Which of 9 crystals of space group P4/mmm that contain palladium has a bulk modulus of 185.25 GPa, within 5.00 GPa? Candidates are calculated one at a time with PET-OMat-S in UPET.

Formation energies for each candidate, from earlier calculations:

```
candidate	formation energy (eV/atom)
Al4NiPd	-0.4507
La2ZnPd	-0.5310
CuPd2Sn	-0.3777
Hg2Pd	-0.1364
Mn2PdIr	-0.1683
FePd6Sb	-0.2417
PdPtW6	0.0986
FeAgPd6	-0.0804
FePd3	-0.0980
```

Guiding the choice: in earlier results for crystals of space group P4/mmm that contain palladium, those with a higher formation energy mostly had a higher bulk modulus.

First candidate: La2ZnPd, with a bulk modulus of 51.54 GPa. With the value too low, FeAgPd6 comes next for its higher formation energy of −0.0804 eV/atom, and it gives 144.54 GPa. The two most recent results, joined by a straight line, point to a formation energy of roughly 0.1168 eV/atom. PdPtW6, with 0.0986 eV/atom, is the nearest remaining candidate, and its calculation gave 255.69 GPa. Result of this search: none. From the three runs and the rule that steered them, the wanted crystal should have a formation energy of at least −0.0804 eV/atom and at most 0.0986 eV/atom. Checking the untried candidates turned up none in that range. Of the results obtained, the closest was FeAgPd6's, 144.54 GPa.